Task: determine the biaxial strain in the (001) plane for which the band gap of SnS2 (Fd-3m) equals 1.18 eV to within 0.01 eV, using PBE calculations in VASP 6.6.1. Only 0, +0.75, +1.5 and +2.25 % may be used as settings for the runs.

The first run, at 0 %, gives 1.21 eV.

The first run, at the outermost setting, gave a value that is too high. With that, the search can only move in one direction. Next comes +0.75 %, with a result of 1.17 eV.

This is within the tolerance of the target, so the search ends here.